We search for the biaxial strain in the (001) plane that sets the minimum direct gap of KF (rock salt) to 5.971 eV within 0.020 eV. Each run uses PBE in ABINIT. The geometries come from an earlier relaxation with PBEsol. Calculations are available only at -1.5, 0, +1.5 and +3 %.

The initial setting is 0 %. It yields 6.274 eV. This is above the target. We probe a second setting, +1.5 %, to find the trend. The result is 6.125 eV. A linear estimate places the target near +3.1 %. The closest available setting is +3 %. The run gives 5.979 eV. The target, 5.971 eV, is thus met within the tolerance. In total the search took three runs.